Calculations with CP2K at the PBE level are employed to determine the biaxial strain in the (001) plane at which the volume per atom of Al2Os (I4/mmm) equals 13.758 Å³ within 0.030 Å³. In practice this question can only be addressed at -1.6, -0.8, 0, +0.8 and +1.6 %, since these are the only settings at which runs are possible.

The search begins at 0 %, where the result is 14.049 Å³.

The result so far was too high, and since stretching a crystal usually gives it more volume, the next run used −1.6 %, which gave 13.764 Å³.

The result is therefore close enough to the target, and the search concluded after two runs.